At what biaxial strain in the (100) plane does LiInO2 (I4_1/amd) arrive at a minimum direct gap of 3.966 eV, give or take 0.010 eV? The search below answers this with HSE06@PBE calculations in GPAW. All values refer to crystal structures that were relaxed beforehand with PBEsol. Runs are available at 0, +1.2, +2.4 and +3.6 % and at no other settings.

To begin with, a run at 0 % gives 4.031 eV. The search began at the edge of the range, where the result turned out too high. That narrowed the options to settings on one side only, and the following run, with +1.2 %, gives 3.969 eV. This result is close enough to the target of 3.966 eV, and the search stops.